# Search for the strain along [0001] under uniaxial stress that gives CrSe (wurtzite) a target transverse strain

Sought: the strain along [0001] under uniaxial stress at which the transverse strain of CrSe (wurtzite) reaches 0.3 %, within 0.1 %. This is answered by calculations with PET-OMat-S in UPET. Only the settings -2, -1, +1 and +2 % can be used for runs.

At -2 %, the first result is 0.8 %.

So far the result is too high. It is known that a crystal that is stretched in one direction usually shrinks across it. The next setting was therefore +1 %, which gave -0.6 %.

A linear estimate from the last two runs puts the target near -0.9 %. The closest setting available is -1 %, which gives 0.3 %.

This is close enough to the target. The search was completed in three runs.